### Reaching a wanted mean nearest-neighbour distance in Si3Ge4Sn3 (R3m): a scan of the biaxial strain in the (11-20) plane

At which biaxial strain in the (11-20) plane does the mean nearest-neighbour distance of Si3Ge4Sn3 (R3m) come to 2.5121 Å, within 0.0010 Å? This is answered with calculations using r2SCAN in VASP. At settings other than 0, +1, +2 and +3 %, no runs could be done.

A first run at 0 % results in 2.4920 Å. Up to this point the value was too low. It is known that stretching a crystal usually moves its atoms apart, so the search moved to +1 % and obtained 2.5016 Å. From a straight line through the last two runs, the target should be reached near +2.1 %. The run at +2 %, the nearest available setting, gives 2.5119 Å. The result lies close enough to 2.5121 Å to count as a match, and the search stopped here.